Here, PBE calculations in VASP 6.6.1 locate the strain along [100] under uniaxial stress that gives In3AsP2 (Imm2) a density of 4.832 g/cm³ to within 0.007 g/cm³. Only the settings 0, +1.5, +3 and +4.5 % are available for this search.

Starting at +4.5 %, the calculation gives 4.755 g/cm³.

The value so far is too low. Since stretching a crystal usually lowers its density, the search moves to +3 %, which gives 4.785 g/cm³.

By a linear estimate from the last two runs, the target lies at about +0.7 %. At the nearest setting, 0 %, the result is 4.852 g/cm³.

A straight line through the last two runs reaches the target at about +0.9 %. The nearest available setting is +1.5 %, and it gives 4.818 g/cm³.

No available setting meets the target of 4.832 g/cm³. It lies between the results for the neighbouring settings 0 % and +1.5 %, neither of which comes close enough. The nearer one, +1.5 %, gives 4.818 g/cm³, and linear interpolation places the target near +0.9 %.